Searching over the pressure to reach a target lattice parameter a for TiCo3Ru3Mo (P4mm)

The task was to find the pressure that brought the lattice parameter a of TiCo3Ru3Mo (P4mm) to 3.659 Å, within 0.001 Å. Each run was a PET-MAD-S 1.6 calculation done in UPET 0.3.1. We restricted ourselves to 0, 2, 4 and 6 GPa, because no calculations could be carried out at any other setting.

Our first run was at 0 GPa. It gave 3.669 Å.

At this point the value was too high. We knew that pressure usually shortens the lattice parameters, so we chose 4 GPa as the next setting, on the side that this pointed to. It gave 3.650 Å.

A straight line through the last two runs reached the target at about 2.1 GPa. The nearest setting available was 2 GPa, which gave 3.659 Å.

That result fell within the tolerance of the target, and we ended the search after three runs.